The question is at which pressure the volume per atom of HfPbSO2 (P4/mmm) reaches 15.740 Å³, within 0.060 Å³. Calculations with LDA in VASP answer it. Runs could be performed at 0, 3, 6, 9 and 12 GPa and at no other settings.

The initial run at 0 GPa yields 16.673 Å³. The value so far is too high. Since pressure lowers the volume per atom, the next setting is 3 GPa, which gives 16.320 Å³. A straight line through the last two runs reaches the target at about 7.9 GPa. The nearest available setting, 9 GPa, gives 15.720 Å³. With this value inside the tolerance, no further runs are needed.